Pressure required for a target lattice parameter a of Y2HfGeO7 (Cm)

Target: a lattice parameter a of 25.67 Å for Y2HfGeO7 (Cm), within 0.04 Å, set by pressure. Runs use PBE in the unnamed plane-wave code. The choice of setting is restricted to 0, 2.5, 5, 7.5 and 10 GPa.

The first run, at 0 GPa, gives 26.37 Å.
The value so far is too high. Since pressure usually shortens the lattice parameters, the next setting is 2.5 GPa, which gives 26.05 Å.
A straight line through the last two runs reaches the target at about 5.5 GPa. The nearest available setting, 5 GPa, gives 25.83 Å.
The last two runs, joined by a straight line, reach the target at about 6.8 GPa. The run at 7.5 GPa, the nearest setting, yields 25.67 Å.
The target 25.67 Å is met within the tolerance, which ends the search after four runs.

The runs are given below in the sequence in which they were performed.

```
pressure (GPa),a (Å)
0,26.37
2.5,26.05
5,25.83
7.5,25.67
```